# Adjustment of the band gap of InCl (Cmcm) by variation of thickness of a film with (001) faces

This section determines the thickness of a film with (001) faces required for InCl (Cmcm) to reach a band gap of 2.153 eV within 0.020 eV. All runs were performed in VASP at the r2SCAN level. Only the settings 6.7, 9, 11.2 and 13.4 Å can be used for the runs.

Starting at 11.2 Å gave 1.999 eV. A value below the target was obtained, and one run alone gives no direction, so 6.7 Å was tried next, with the result 2.308 eV.

With the target between the values at 6.7 Å and 11.2 Å, an intermediate setting of 9 Å was chosen. This yielded 2.164 eV. This is within the tolerance of the target, and the search was ended after three runs.